Out of 10 single layers, the search looks for one with a work function of 4.87 eV ± 0.04 eV. Each candidate is calculated in turn with PBE+D3(BJ) in the unnamed plane-wave code. Earlier calculations give the following values of mean nearest-neighbour distance for the candidates.

| candidate | mean nearest-neighbour distance (Å) |
|---|---|
| ZrHf2Nb2S10 | 2.51 |
| Zr4Te6SeS | 2.75 |
| VClO | 2.08 |
| NbWS4 | 2.42 |
| NbWTe4 | 2.74 |
| Ta4MoS10 | 2.45 |
| NbSbS4 | 2.50 |
| NbSe2 | 2.60 |
| NbWSe4 | 2.55 |
| HfVS4 | 2.42 |

Among single layers, a larger mean nearest-neighbour distance has mostly gone with a smaller work function in earlier results, and the search uses this as a guide.

ZrHf2Nb2S10 is taken first. Its work function comes out as 5.71 eV. As the result exceeds the target, the next candidate should have a larger mean nearest-neighbour distance. Zr4Te6SeS, with 2.75 Å, yields 4.88 eV. As the result falls within the tolerance, this crystal is the one the search was for.